The minimum direct gap of crystals of space group I-4m2 and the search for a wanted value

Among 12 crystals of space group I-4m2, the task is to identify a crystal whose minimum direct gap equals 0.6 eV within 0.1 eV. Each candidate in turn is calculated with PBE in Quantum ESPRESSO.

Earlier calculations provide the mean nearest-neighbour distance of each candidate, and the table below summarises them.

\begin{tabular}{lr}
\hline
candidate & mean nearest-neighbour distance (Å) \\
\hline
YSc2InN4 & 2.260 \\
ZnCd2Se3 & 2.588 \\
Zn4BeSe5 & 2.418 \\
Zn5TeSe4 & 2.508 \\
LaTaO4 & 2.047 \\
Cd5Se3S2 & 2.624 \\
ScTaO4 & 2.000 \\
Al4GaP5 & 2.383 \\
KScF4 & 2.068 \\
YTaO4 & 2.023 \\
Al2GaAs2P & 2.440 \\
TiSi4C5 & 1.913 \\
\hline
\end{tabular}

Earlier results for crystals of space group I-4m2 indicate that a larger mean nearest-neighbour distance mostly goes together with a smaller minimum direct gap. The choice of candidates was based on this.

1. Starting with Zn4BeSe5, the calculated minimum direct gap is 1.5 eV.
2. Since the result lies above the target, the next candidate should have a larger mean nearest-neighbour distance. This is ZnCd2Se3, with 2.588 Å, and its calculation gives 0.6 eV.

This crystal therefore meets the target of 0.6 eV, and no further candidates need to be examined.